Control of volume per atom in Ca2SiO4 (P2_1/c) by strain along [100] under uniaxial stress

The task is to determine the strain along [100] under uniaxial stress at which the volume per atom of Ca2SiO4 (P2_1/c) reaches 13.322 Å³, within 0.010 Å³. This is addressed by calculations with PBEsol in VASP. Calculations are available only at the following settings: -4.5, -3, -1.5 and 0 %.

The first run, at −4.5 %, gives 13.188 Å³. At this stage the result is too low. It is known that stretching a crystal usually gives it more volume. The search therefore moves to −3 %, where the value is 13.257 Å³. A straight line through the last two runs reaches the target at about −1.6 %. The nearest available setting is −1.5 %, which gives 13.323 Å³. This is within the tolerance of the target, and the search ends.